At what strain along [100] under uniaxial stress does the basal-plane lattice thermal conductivity at 300 K of ZnBeS2 (P-4m2) reach 34.0 W/(m K), within 0.1 W/(m K)? We answer this with calculations using PBEsol in VASP. Only the following settings are available for runs: -3.6, -2.4, -1.2 and 0 %.

At 0 %, the starting point, the result is 33.3 W/(m K). An initial calculation at the limit of the range gave a value below the target. Only settings in one direction are therefore left, and −1.2 % follows with 34.0 W/(m K). This result is close enough to the target of 34.0 W/(m K), and we stop here after two runs.